**Matching a target estimated Vickers hardness within crystals that contain gallium**

Using PET-OMat-S in UPET 0.3.1, we calculate the estimated Vickers hardness of 12 crystals that contain gallium one by one until one reaches 3.9 GPa within 0.1 GPa. From earlier calculations, the formation energy of each candidate is known:

```
candidate           formation energy (eV/atom)
AlGa3Sb4 (P-43m)                       -0.1414
Al2GaInSb4 (P1)                        -0.1271
Ga4SbAs2P (Cm)                         -0.2728
Ga3InSbAs3 (Amm2)                      -0.2032
AlGa3P2N2 (Cmm2)                       -0.3802
Al5GaAs4P2 (Cm)                        -0.4961
Ga4SbAsP2 (Cm)                         -0.2912
Ga3InSbAs3 (Pmm2)                      -0.2331
GaInAsP (Pmm2)                         -0.2766
Al3Ga2InSb6 (P3m1)                     -0.1239
AlGa4InSb6 (Cm)                        -0.1294
AlGa6As4P3 (R3m)                       -0.3821
```

The search draws on earlier results for crystals that contain gallium, in which the estimated Vickers hardness is mostly lower where the formation energy is higher. We begin with Al5GaAs4P2, which gives 6.3 GPa. Since the value lies above the target, we choose a higher formation energy and calculate Ga4SbAsP2 (-0.2912 eV/atom), which gives 5.9 GPa. The result exceeds the target. We therefore pick AlGa3Sb4, whose formation energy is higher at -0.1414 eV/atom, and obtain 4.5 GPa. Too high. The next candidate, Al3Ga2InSb6, has a higher formation energy (-0.1239 eV/atom) and yields 3.7 GPa. Since the value lies below the target, we choose a lower formation energy and calculate AlGa4InSb6 (-0.1294 eV/atom), which gives 3.9 GPa. It is the crystal the search is after, so no further candidate is checked.